Using PBE+D3(BJ) in GPAW, we calculate the substitution energy of 10 lead-doped crystals one at a time until one comes to 1.45 eV, within 0.06 eV. The distance to the site's neighbours of each candidate is known from earlier calculations and is listed below.

\begin{tabular}{lrrr}
\hline
candidate & crystal structure & defect & mean distance to neighbours (Å) \\
\hline
BiSe & P-3m1 & Pb-doped, cell of 36 atoms & 3.04 \\
Ga4TeSe2S & P3m1 & Pb-doped, cell of 32 atoms & 2.76 \\
GaTe & P-6m2 & Pb-doped, cell of 32 atoms & 2.90 \\
In2BiSbTe6 & Cm & Pb-doped, cell of 30 atoms & 3.14 \\
Ga4Se3S & P3m1 & Pb-doped, cell of 32 atoms & 2.75 \\
InS & P6\_3/mmc & Pb-doped, cell of 32 atoms & 2.77 \\
BiSBr & Pnma & Pb-doped, cell of 24 atoms & 2.90 \\
GaS & P6\_3/mmc & Pb-doped, +1\% biaxial strain in the (0001) plane, cell of 32 atoms & 2.67 \\
VBiS4 & P-6m2 & Pb-doped, cell of 24 atoms & 2.69 \\
GaIn3Te2Se2 & P3m1 & Pb-doped, cell of 32 atoms & 2.86 \\
\hline
\end{tabular}

We choose with a rule drawn from earlier results for lead-doped crystals: a larger distance to the site's neighbours mostly means a lower substitution energy. We calculate Pb-doped GaS first and obtain 2.11 eV. The value exceeds the target, so we turn to a crystal with a larger distance to the site's neighbours. For Pb-doped InS, at 2.77 Å, the result is 1.40 eV. The search is therefore over: this crystal meets the requirement.